Calculations with PBEsol in VASP seek the pressure at which the net spin moment per atom of Mn3Co2Ni7 (Pmmm) equals 1.04 μB, within 0.01 μB. The possible settings are 0, 4, 8 and 12 GPa. Values between them were not calculated.

A first calculation at 0 GPa yields 1.13 μB.

A result that is too high at an extreme setting leaves settings on one side only. The search therefore continued with 8 GPa. This run gave 1.05 μB.

This is within the tolerance, and the search ended.